Which of 11 crystals that contain molybdenum has a formation energy of −1.80 eV/atom, within 0.06 eV/atom? We calculate the formation energy for one candidate at a time with rev-vdW-DF2 in VASP 6.6.1. The following table gives the volume per atom of the candidates, taken from earlier calculations.

```
candidate  structure  volume per atom (Å³)
ZrMoN2           P-6                 11.70
VMoTe4         P-6m2                 25.18
WMoTe3Se        Imm2                 24.23
ReMoO6          Amm2                 12.51
VWMoS6            Cm                 17.40
WMoSnSe6        P3m1                 22.24
MoO2           P-3m1                 11.58
WMo3O12           Pm                 12.75
ReMoTeSe3       P3m1                 21.81
TiMoSe3S        P3m1                 20.40
TaWMo2Se8      P-6m2                 20.91
```

The search is guided by earlier results for crystals that contain molybdenum: where the volume per atom is larger, the formation energy is mostly higher too.

The first candidate is VWMoS6. Its formation energy comes out as −1.01 eV/atom. Since the value is above the target, the next choice is MoO2, whose volume per atom is smaller at 11.58 Å³. The result is −1.76 eV/atom. MoO2 reaches −1.76 eV/atom, close enough to −1.80 eV/atom, after two runs.